## Screening crystals of space group C2/m by density

Using LAMMPS with rigid-ion Morse, candidates from 13 crystals of space group C2/m are calculated one by one until the density matches 5.03 g/cm³ within 0.07 g/cm³. The following table gives the mean atomic mass, which is known in advance for all candidates:

| candidate | mean atomic mass (u) |
|---|---|
| TiSi3O8 | 21.68 |
| Si3GeO8 | 23.74 |
| TiSiSn2O8 | 36.78 |
| Zr3SiO8 | 35.81 |
| Ti3GeO8 | 28.69 |
| Zr2SiGeO8 | 34.26 |
| Mg5Zn2O7 | 26.02 |
| ZrGe3O8 | 36.43 |
| Ti2SiGeO8 | 27.04 |
| MgCo3O4 | 33.14 |
| Li2TiCoO4 | 23.08 |
| Ti3SiO8 | 24.97 |
| GeSn3O8 | 46.40 |

In earlier results for crystals of space group C2/m, crystals with a higher mean atomic mass mostly show a higher density. That is the rule used here to select candidates.

First, TiSi3O8 is calculated, giving 4.07 g/cm³.

With the value below the target, Ti3GeO8 is chosen for its higher mean atomic mass of 28.69 u. It yields 4.67 g/cm³.

A straight line through the last two results puts the target at a mean atomic mass of about 32.90 u. Among the candidates left, MgCo3O4 comes nearest (33.14 u), and it gives 5.77 g/cm³.

Here the search comes to an end without finding a suitable crystal. Based on the results and on the rule used to choose candidates, a mean atomic mass between 28.69 u and 33.14 u would be needed, but none of the untried candidates has one. For reference, the closest result was for Ti3GeO8, at 4.67 g/cm³.